**Candidates among crystals that contain magnesium with a prescribed formation energy**

Sought: a crystal among 13 crystals that contain magnesium whose formation energy is -1.0768 eV/atom, within 0.1000 eV/atom. The formation energy is obtained with PBEsol in the unnamed plane-wave code, for one candidate at a time. Earlier calculations provide the volume per atom of every candidate. The values are shown below.

```
candidate     structure  volume per atom (Å³)
MgMoF6              R-3                15.146
MgZn2Se2S        Cmc2_1                22.459
MgAu2Sn2Pb          R3m                24.267
Mg2GeSnP4           I-4                23.369
SrMgMoPbO6          I-4                12.310
MgSiO3              R3c                 8.419
Mg2Zn3O5            R3m                11.837
MgSnO3             Cmcm                10.865
MgSnPbBr6          P312                31.130
MgZnTe2           P-4m2                30.583
MgZnCd2Te3Se         P1                30.617
MgZnTe2          Pmc2_1                30.606
Mg2ZnHgTe2S2       Fmm2                26.863
```

Among crystals that contain magnesium, a larger volume per atom has mostly been found together with a higher formation energy in earlier results, and the selection was guided accordingly.

1. The search begins with MgMoF6, which gives -2.8292 eV/atom.
2. With the result too low, MgSnPbBr6 is taken next, as its volume per atom of 31.130 Å³ is larger. It gives -1.1303 eV/atom.

The target of -1.0768 eV/atom is matched within the tolerance by this crystal, and the search was closed after two runs.